The question is which of 11 crystals of space group R3m has an isotopically pure lattice thermal conductivity at 300 K of 13.48 W/(m K), to within 1.00 W/(m K). We answer it with PET-MAD-S 1.6 calculations in UPET, one candidate at a time.

The table below lists the transverse speed of sound of each candidate from earlier calculations.

| candidate | transverse speed of sound (km/s) |
|---|---|
| Al3B2As3P2 | 4.123 |
| In5SbAsP3 | 2.251 |
| InSiP | 3.026 |
| Al5SbAsP3 | 3.569 |
| AlIn4As2P3 | 2.533 |
| Ge2SnN4 | 4.325 |
| GeTe | 2.018 |
| Al7Sb6As | 2.608 |
| AlInBi2 | 1.794 |
| ZnHgSeS | 1.776 |
| Zn5Cd2Se7 | 2.098 |

The choice follows a trend from earlier results for crystals of space group R3m: those with a higher transverse speed of sound mostly show a higher isotopically pure lattice thermal conductivity at 300 K.

1. The search begins with GeTe, which yields 4.42 W/(m K).
2. Being below the target, this points to a crystal with a higher transverse speed of sound, and Al7Sb6As, at 2.608 km/s, yields 29.86 W/(m K).
3. The last two results place the target at a transverse speed of sound of about 2.228 km/s on a straight line. Nearest among the remaining crystals is In5SbAsP3 (2.251 km/s), which gave 11.76 W/(m K).
4. To bring the value up, we select AlIn4As2P3, whose transverse speed of sound of 2.533 km/s is higher, and obtain 19.95 W/(m K).

Search terminated without result. From the results so far and the search rule, the sought crystal should have a transverse speed of sound between 2.251 km/s and 2.533 km/s. None of the untried candidates falls in this interval. Closest value obtained: 11.76 W/(m K), for In5SbAsP3.